At which biaxial strain in the (001) plane does the volume per atom of BaFeCoAs2 (I-4m2) reach 20.033 Å³, to within 0.040 Å³? Calculations with PBE in VASP are used to find out. Runs are possible at -2, -1, 0, +1 and +2 % and at no other settings.

Starting at 0 %, we obtain 19.847 Å³. So far the result is too low. Given that stretching a crystal usually gives it more volume, the setting on the side indicated is +1 %, and it yields 20.027 Å³. The result falls within the tolerance, so no further runs are needed. In all, two runs were made.